### Worked example: which of the films that contain arsenic has the wanted ionisation energy

The task is to find, among 10 films that contain arsenic, a crystal with an ionisation energy of 5.576 eV, within 0.020 eV. The ionisation energy is computed for one candidate after another, using HSE03 in VASP. The crystal structures were relaxed beforehand with r2SCAN.

Before starting, we collect the band gap of each candidate. These results come from earlier calculations and appear in the table below.

```
candidate,crystal structure,film,band gap (eV)
BAs(110),zinc blende,8.5 Å,1.04
Ga3AsN2(010),Cmc2_1,8.9 Å,1.91
Ga5Sb2As2P(11-20),R3m,6.2 Å,0.63
GaIn2SbAs2(100),Imm2,8.6 Å,1.44
GaAs(001),Pa-3,10.6 Å,1.06
Al2In3As5(11-20),R3m,8.4 Å,1.64
Al2Ga3As5(100),I-4m2,4.0 Å,2.27
InAs(001),Pa-3,3.8 Å,2.19
Ga3Sb2As(100),I-4m2,4.2 Å,1.28
Ga2InAs3(010),Imm2,18.7 Å,1.13
```

Among films that contain arsenic, a larger band gap mostly goes with a higher ionisation energy. This is known from earlier results. It helps us choose the next candidate. Step 1: calculate GaIn2SbAs2(100). The result is 5.130 eV. That value is too low. A larger band gap should help, so we try Al2Ga3As5(100) (2.27 eV). The result is 5.747 eV. From the last two points, a straight line predicts a band gap of roughly 2.04 eV. The nearest remaining crystal is Ga3AsN2(010), with 1.91 eV. It yields 5.586 eV. This lies within the tolerance. The search therefore stops at this crystal.